Which of 9 crystals of space group Pmm2 that contain arsenic has a mean nearest-neighbour distance of 2.55 Å, to within 0.01 Å? To answer this, the mean nearest-neighbour distance is calculated candidate by candidate with CHGNet 0.3.0, using the chgnet package.

For every candidate the mean atomic mass is known in advance, and it is given in the table below.

| candidate | mean atomic mass (u) |
|---|---|
| Ga4As3P | 67 |
| AlInAsP | 62 |
| Ga4SbAs3 | 78 |
| AlGaIn2As4 | 78 |
| Ga4BiAs3 | 89 |
| Ga2SbAs | 84 |
| Al4As3P | 45 |
| Al3InAs2P2 | 51 |
| Ga3AlAs4 | 67 |

For crystals of space group Pmm2 that contain arsenic, earlier results indicate that a higher mean atomic mass mostly comes with a larger mean nearest-neighbour distance, so the next candidate is picked accordingly.

The first candidate is AlInAsP, for which the mean nearest-neighbour distance comes out as 2.50 Å. The result is below the target, so we continue with Ga4SbAs3, a candidate with a higher mean atomic mass (78 u), and obtain 2.52 Å. To raise the value toward the target, a crystal with a higher mean atomic mass is chosen next: Ga2SbAs, at 84 u, which gives 2.56 Å. With this value inside the tolerance, the crystal sought has been found, and the search ends after three runs.